At which biaxial strain in the (001) plane does the strain normal to the plane of Hf2NiPtSi4 (Pm) come to −1.83 %, within 0.20 %? This is determined below with PBEsol in SIESTA 5.4.2. The settings considered here are restricted to -1.5, -0.75, +0.75 and +1.5 %.

A first calculation at −0.75 % gives 0.92 %. It is known that a crystal that is stretched in a plane usually gets thinner across it. With the current value too high, the calculation was therefore repeated at +0.75 %, which yielded −0.86 %.

A straight line through the last two runs reaches the target at about +1.57 %. The nearest available setting, +1.5 %, gives −1.69 %. The target is thus reached within the tolerance, and the search was completed after three runs.

The calculations are summarised below in the order of their execution.

```
strain (%),normal strain (%)
-0.75,0.92
0.75,-0.86
1.5,-1.69
```